This search aimed to find the strain along [100] under uniaxial stress that brings the uniaxial stress of LaYAu2Bi4 (P4mm) to -0.43 GPa, within 0.10 GPa. All runs used PET-OMat-S in UPET 0.3.1. Runs were only possible at -2, -1, +1 and +2 %.

At -2 %, the first calculation gave -0.93 GPa.

Because more stretching needs more tensile stress and the last result was too low, the next setting followed directly: -1 %. Its run gave -0.46 GPa.

With that, the target was met and the search was closed.